**Sn2Se6C (C222): adjusting pressure to reach a set change in volume per atom**

Goal: a change in volume per atom of -12.591 % (within 0.500 %) for Sn2Se6C (C222), reached by changing the pressure. Calculations were done with PBEsol in VASP 6.6.1. Only the settings 1.5, 3, 4.5 and 6 GPa were available for the runs.

Starting at 6 GPa, we obtained -15.318 %. After the first run at the end of the range gave too low a value, the only settings left were on one side of it. We ran 4.5 GPa next. The result was -12.519 %. This was close enough to -12.591 %, which ended the search after two runs.